Finding the strain along [010] under uniaxial stress at which TaWMo2Se8 (Cm) has the desired density

For TaWMo2Se8 (Cm), the strain along [010] under uniaxial stress is sought at which the density equals 8.07 g/cm³ to within 0.01 g/cm³. The calculations use PBE+D3(BJ) in VASP. The runs are restricted to the settings 0, +0.75, +1.5 and +2.25 %. Intermediate values cannot be computed.

At 0 %, the first calculation yields 8.19 g/cm³. It is known that stretching a crystal usually lowers its density. With the current value too high, this points to +1.5 % as the next setting, which gives 8.11 g/cm³. A straight line through the last two runs reaches the target at about +2.25 %. The nearest setting available is +2.25 %, which gives 8.07 g/cm³. The target is 8.07 g/cm³, and this result falls within the tolerance. The search ends after three runs.